Selecting by formation energy among crystals of space group R3m that contain phosphorus

Among 8 crystals of space group R3m that contain phosphorus, I wanted to find one with a formation energy of −0.35 eV/atom, allowing 0.01 eV/atom. Rather than calculating all of them, I computed the formation energy with r2SCAN+rVV10 in the unnamed plane-wave code for one candidate after another. Earlier calculations provide the volume per atom of every candidate, and I collect them here.

```
candidate,volume per atom (Å³)
In5Sb3P2,30.9
In5As3P2,27.0
Ga2In3As3P2,24.8
Ga5Sb3P2,25.0
Ga5As3P2,21.5
SiPbP2,26.1
Al4SbAsP2,23.0
Al5As3P2,21.8
```

Earlier results for crystals of space group R3m that contain phosphorus show that those with a larger volume per atom mostly have a higher formation energy. I use this to guide the choice of the next candidate.

A first calculation, for Ga5As3P2, gives −0.46 eV/atom. The result is below the target. Moving to a larger volume per atom, I took Al4SbAsP2, at 23.0 Å³, which gives −0.52 eV/atom. Contrary to expectation, Al4SbAsP2 moves the result away from the target. The volume per atom is thus only a partial guide, but I keep to the search. Since the value falls short of the target, the next candidate should have a larger volume per atom. I chose SiPbP2 (26.1 Å³) and obtained 0.01 eV/atom. A straight line through the last two results puts the target at a volume per atom of about 24.0 Å³. Of the remaining candidates, Ga2In3As3P2 comes nearest, at 24.8 Å³, and it gives −0.35 eV/atom. That matches the target of −0.35 eV/atom, and the search among the crystals is complete.